The question was which of these 11 films that contain sulfur reaches a band gap of 0.95 eV, give or take 0.06 eV. I worked through them one by one with PBEsol+D3(BJ) in SIESTA. From earlier calculations, the mean nearest-neighbour distance of each candidate is already known:

| candidate | crystal structure | film | mean nearest-neighbour distance (Å) |
|---|---|---|---|
| KBiS2(11-20) | R-3m | 8.3 Å | 2.737 |
| CaSO4(110) | F-43m | 6.0 Å | 1.620 |
| MgHgS2(11-20) | R3m | 4.1 Å | 2.409 |
| In2S3(11-20) | R-3c | 13.1 Å | 2.532 |
| CdZnS2(11-20) | P3m1 | 7.9 Å | 2.344 |
| Zn3SeS2(100) | Imm2 | 9.6 Å | 2.314 |
| HgS(110) | zinc blende | 8.3 Å | 2.488 |
| Cd2HgS3(11-20) | P3m1 | 6.2 Å | 2.479 |
| Zn3Cd2S5(11-20) | R3m | 5.9 Å | 2.333 |
| La3Ga3S2O7(100) | – | 8 Å, S at the surface | 2.090 |
| CdS(11-20) | wurtzite | 8.3 Å | 2.470 |

From what we already know about films that contain sulfur, a smaller band gap usually comes with a larger mean nearest-neighbour distance. That guided the next pick. The first crystal I calculated was CdS(11-20), which gave 2.08 eV. Too high. Next I took In2S3(11-20), whose mean nearest-neighbour distance is larger (2.532 Å), and got 0.42 eV. As the last result was too low, the search moved to a smaller mean nearest-neighbour distance and took Cd2HgS3(11-20) (2.479 Å), giving 1.64 eV. The result exceeded the target, and a candidate with a larger mean nearest-neighbour distance was chosen, HgS(110) at 2.488 Å. This gave 0.98 eV. So this is the crystal I was looking for, and I stopped after four runs.